Our question is this: which strain along [0001] under uniaxial stress brings the band gap of Y2InN3 (P-3m1) to 0.51 eV, to within 0.01 eV? To find out, we run calculations with LDA in VASP. Only the settings -2, -1, 0, +1 and +2 % can be used for the runs, so we have to pick from this list.

The calculation at 0 % comes first and gives 0.55 eV. We are above the target, and one run is not enough to know the direction. So the next run is at -2 %, and it gives 0.63 eV.

Following a straight line through the last two runs, the target should be at about +1.0 %. So we try +1 %, the nearest available setting, and get 0.51 eV. Good, that lies within the tolerance of the target value. The search ends here.